Calculations with PBEsol in the unnamed plane-wave code are used to find at which share of Si replaced by V the gap between filled and empty levels of MgZnSi2O6 (R3) comes to 0.04 eV, within 0.09 eV. Runs could be performed at 0, 7.14, 12.5 and 25 % and at no other settings.

A first calculation at 7.14 % gives 0.30 eV.

A second run at 25 % is needed, because the value is too high and one run does not reveal which way to move. It gives 0.04 eV. Since this is within the tolerance of the target value, the search was complete after two runs.